At which strain along [100] under uniaxial stress does the minimum direct gap of BaCu2O2 (I4_1/amd) come to 1.358 eV, within 0.008 eV? Runs with LDA in GPAW were made to find out. Before these calculations, the structures had been relaxed with r2SCAN. Runs were possible only at the following settings: -1, 0, +1 and +2 %.

The run at +1 % came first and gave 1.303 eV.

The result fell short of the target, but a single run gave no direction. A second run at -1 % gave 1.382 eV.

A linear estimate from the last two runs put the target at about -0.4 %. The run was made at 0 %, the nearest available, and gave 1.341 eV.

The search stopped here with no setting inside the tolerance. The target, 1.358 eV, lay between the results of the adjacent settings -1 % and 0 %, and neither was within the tolerance. Of the two, 0 % was closer, with 1.341 eV. A straight line between the results met the target at about -0.4 %.